Among 10 sheets that contain hafnium, we look for one whose band gap is 2.865 eV, to within 0.070 eV. Each candidate is calculated separately with r2SCAN+rVV10, using VASP.

The table below summarizes the mean nearest-neighbour distance of each candidate, taken from earlier calculations.

```
candidate,form,mean nearest-neighbour distance (Å)
Hf2BrN2F,single layer,2.2711
HfTe2,single layer,2.8831
HfSeS,2 layers,2.5810
Hf2IBrN2,single layer,2.4094
Hf2TiS6,single layer,2.4664
ZrHfSn2S8,single layer,2.5379
Zr2HfSnSe8,single layer,2.6680
HfTaTe4,single layer,2.8231
ZrHfSn2Te8,single layer,2.8967
ZrHfSn2Se8,single layer,2.6684
```

Earlier results for sheets that contain hafnium show that those with a larger mean nearest-neighbour distance mostly have a smaller band gap. We use this to guide the choice of candidates. The calculation for HfSeS comes first and gives 1.093 eV. We are below the target, and a crystal with a smaller mean nearest-neighbour distance comes next: Hf2BrN2F, at 2.2711 Å. Its result is 2.842 eV. This crystal is the one we were looking for, so the search ends here.